Task: find which of 11 crystals of space group Pm-3m has a density of states near the Fermi level of 0.518 states/eV per atom, within 0.020 states/eV per atom. Density of states near the Fermi level is calculated one candidate at a time with WC in Elk 10.4.9. All structures had been relaxed with PBEsol before these calculations. Mean atomic mass is already known for each candidate:

| candidate | mean atomic mass (u) |
|---|---|
| Hf3NbC4 | 84.6 |
| Hg3NF3 | 96.1 |
| LaB6 | 29.1 |
| La3InN | 109.1 |
| ZrHf3C4 | 84.3 |
| Ta4N | 147.6 |
| Bi | 209.0 |
| Hf3MoC4 | 84.9 |
| Si | 28.1 |
| Hf3TaC4 | 95.6 |
| Hf3TiC4 | 78.9 |

For crystals of space group Pm-3m, earlier results link a higher mean atomic mass to a higher density of states near the Fermi level in most cases. This trend guides which candidate comes next.

Starting with Ta4N, the calculated density of states near the Fermi level is 0.685 states/eV per atom.

The result is above target. Next is La3InN, with a lower mean atomic mass of 109.1 u, giving 0.520 states/eV per atom.

The result lies within the tolerance, so the search stops at this crystal.